Finding the right pressure for the lattice parameter b of Hf2TaGeO8 (Pmm2)

The aim was a lattice parameter b of 3.517 Å for Hf2TaGeO8 (Pmm2), within 0.002 Å, by adjusting the pressure. All runs were PBEsol calculations in VASP 6.6.1. Bear in mind that the only settings available for runs are 0, 1.5, 3 and 6 GPa.

To begin with I did a run at 3 GPa and got 3.501 Å. So far the value had come out too low. As pressure usually shortens the lattice parameters, the sensible next step was 1.5 GPa, and that run gave 3.510 Å. Drawing a straight line through the last two results gives about 0.3 GPa for the target. The closest setting I could use was 0 GPa, and there the result was 3.518 Å. That falls within the tolerance, so no further runs were needed.

In case it's useful, here is the full set of runs, in the order they were done.

| pressure (GPa) | b (Å) |
|---|---|
| 3 | 3.501 |
| 1.5 | 3.510 |
| 0 | 3.518 |